Finding the shear strain between [001] and [110] that gives BAs (zinc blende) a target maximum zone-centre phonon frequency without LO shift

For BAs (zinc blende) we ask which shear strain between [001] and [110] gives a maximum zone-centre phonon frequency without LO shift of 706 cm⁻¹ within 1 cm⁻¹. The answer comes from a series of PBEsol calculations carried out in SIESTA. We can only run the calculation at the following settings: 0, +1.12, +2.25 and +3.38 %.

We start at 0 % and obtain 690 cm⁻¹.

The first run used a setting at one end of the range, and its value came out too low. That leaves only settings on one side, so the next run uses +1.12 %, which gives 696 cm⁻¹.

Fitting a straight line through the last two results gives about +3.0 %. The next run is at +3.38 %, as close as we can get, and it gives 709 cm⁻¹.

The runs at +1.12 % and +3.38 % enclose the target. The next one, at +2.25 %, gives 702 cm⁻¹.

The settings +2.25 % and +3.38 % are neighbours, and 706 cm⁻¹ lies between their results. Since neither is close enough, we report +3.38 % as the nearest, with 709 cm⁻¹. A straight line between the two results would give 706 cm⁻¹ at about +2.9 %.

The table below lists every run described above, in the order in which it was made.

```
strain (%)	max. phonon at Γ, no LO shift (cm⁻¹)
0	690
1.12	696
3.38	709
2.25	702
```